Using PBEsol in VASP, we look for the strain along [100] under uniaxial stress that brings the mean nearest-neighbour distance of La2AuIrSi2 (Imm2) to 2.6471 Å, allowing a tolerance of 0.0010 Å. No settings other than -3, -1.5, 0, +1.5 and +3 % were considered in the runs.

The search opens with a run at +3 %, which gives 2.6419 Å. A value that is too low at the very end of the range leaves only one direction open. The search accordingly moves to +1.5 %, where the result is 2.6478 Å. This meets the target of 2.6471 Å within the tolerance, which concludes the search after two runs. Between the calculated points, exactly 2.6471 Å corresponds to roughly +1.68 %.